I looked for the biaxial strain in its plane at which WSe2 (single layer) has a mean nearest-neighbour distance of 2.534 Å, within 0.001 Å. The runs used r2SCAN in GPAW 26.7.0. The calculations can only be done at -0.5, 0, +0.5 and +1 %, so those are the values to pick from.

First I tried +0.5 %. The result was 2.537 Å.

So far the value is too high. Since stretching a crystal usually moves its atoms apart, the next setting should be -0.5 %. It gives 2.531 Å.

A straight line through the last two runs reaches the target at about 0.00 %. The nearest available setting is 0 %. It gave 2.534 Å.

This lies within the tolerance of the target. The search took three runs.